We are looking for a crystal among 12 point defects in crystals that contain fluorine whose change in volume per atom is 5.98 %, to within 0.20 %. Each candidate is calculated with PBEsol in VASP, one after the other.

Earlier calculations already give the distance to the site's neighbours for every candidate. These values are collected here.

```
candidate,crystal structure,defect,mean distance to neighbours (Å)
Tl2SiF6,Fm-3m,"Pb-doped, cell of 36 atoms",2.99
Ag2F,CdI2 type,"Bi-doped, cell of 27 atoms",2.52
CaClF,P4/nmm,"Cs-doped, cell of 24 atoms",2.81
BaLiF3,cubic perovskite,"Co-doped, cell of 40 atoms",2.09
NbSF2,P4/mmm,25% Ta,2.00
K2AlF5,P4/mmm,"Hg-doped, cell of 32 atoms",2.16
Cs2KAgF6,Fm-3m,"Ba-doped, cell of 40 atoms",2.43
KNb4O5F,P4/mmm,20% B,2.11
RbCdF3,cubic perovskite,"In-doped, cell of 35 atoms",2.13
BaBrF,P4/nmm,25% Te,3.53
SrF2,fluorite,"S-doped, cell of 24 atoms",2.70
Li2ZnCdF6,R3,"Na-doped, cell of 40 atoms",2.15
```

For point defects in crystals that contain fluorine, previous results suggest that the distance to the site's neighbours and the change in volume per atom tend to rise together: a larger distance to the site's neighbours mostly means a larger change in volume per atom. The search makes use of this.

The first candidate is Co-doped BaLiF3, and its change in volume per atom comes out as 1.55 %.

Too low. We therefore moved to a larger distance to the site's neighbours and took Cs-doped CaClF, with 2.81 Å. It yields 8.30 %.

From a linear estimate through the last two points, the target corresponds to a distance to the site's neighbours near 2.56 Å. The closest candidate left is Bi-doped Ag2F, at 2.52 Å, which yields 3.11 %.

The last two results define a straight line that reaches the target at a distance to the site's neighbours of about 2.68 Å. Among those left, S-doped SrF2 is closest (2.70 Å), and its result is 5.92 %.

That matches the target of 5.98 % within the tolerance, and the search ends after four runs.